This memo records a search among 11 crystals that contain selenium for a Fermi velocity of 6.27 ×10⁵ m/s within 0.20 ×10⁵ m/s, calculating one candidate at a time with LDA in SIESTA. The geometries used here come from an earlier relaxation with PBEsol. Each candidate's mean atomic mass is available in advance, as listed:

| candidate | structure | mean atomic mass (u) |
|---|---|---|
| KTiSe2 | R3m | 61 |
| VSe | rock salt | 65 |
| GaCuSe2 | P3m1 | 73 |
| CrCuTeSe | P3m1 | 81 |
| GaCuSe2 | P4/mmm | 73 |
| ZrSe2 | fluorite | 83 |
| FeSe | NiAs type | 67 |
| VSe | NiAs type | 65 |
| Zn2TeSe | R-3m | 84 |
| VSe | wurtzite | 65 |
| CrCoTeSe | P3m1 | 79 |

Guide for crystals that contain selenium: a higher mean atomic mass mostly means a higher Fermi velocity, according to earlier results.

Starting with VSe (wurtzite), the calculated Fermi velocity is 2.61 ×10⁵ m/s. The result is below the target, so the next candidate has a higher mean atomic mass: CrCuTeSe, at 81 u. It gives 3.40 ×10⁵ m/s. The last value is too low. Moving to a higher mean atomic mass, the next candidate is Zn2TeSe, with 84 u. It gives 6.35 ×10⁵ m/s. The target of 6.27 ×10⁵ m/s is met by this crystal, and the search stops here.